Target: a Debye temperature of 173.71 K within 5.00 K, among 13 crystals of four elements. Each candidate is calculated in turn with Stillinger-Weber in LAMMPS 22 Jul 2025.

Earlier calculations give the following values of mean nearest-neighbour distance for the candidates:

| candidate | mean nearest-neighbour distance (Å) |
|---|---|
| ZnCd2HgTe4 (P-4m2) | 2.7464 |
| Zn3HgTe3Se (Cm) | 2.5799 |
| ZnCd3Te2S2 (Cmm2) | 2.5313 |
| Zn2CdTeSe2 (P3m1) | 2.5289 |
| Hg4TeSeS2 (Cm) | 2.5806 |
| ZnCd3Se3S (R3m) | 2.4880 |
| Hg4TeSe2S (Amm2) | 2.6051 |
| Cd10Te8SeS (Pm) | 2.7240 |
| ZnCd2HgS4 (Pm) | 2.4400 |
| Zn2Cd2Se3S (Pm) | 2.4490 |
| Zn4TeSeS2 (P-4m2) | 2.4264 |
| Cd3Hg3Te5Se (P3m1) | 2.7527 |
| Cd4HgTe4Se (Imm2) | 2.7333 |

For crystals of four elements, earlier results link a larger mean nearest-neighbour distance mostly to a lower Debye temperature. The search uses this to choose candidates.

First candidate: Cd10Te8SeS, giving 203.06 K.

Too high. Next is Cd3Hg3Te5Se, whose mean nearest-neighbour distance is larger at 2.7527 Å, giving 167.79 K.

The last two results, joined by a straight line, reach the target at a mean nearest-neighbour distance of about 2.7479 Å. Of the remaining crystals, ZnCd2HgTe4 with 2.7464 Å is closest. It gives 176.85 K.

The result is within the tolerance, and this crystal is the one sought.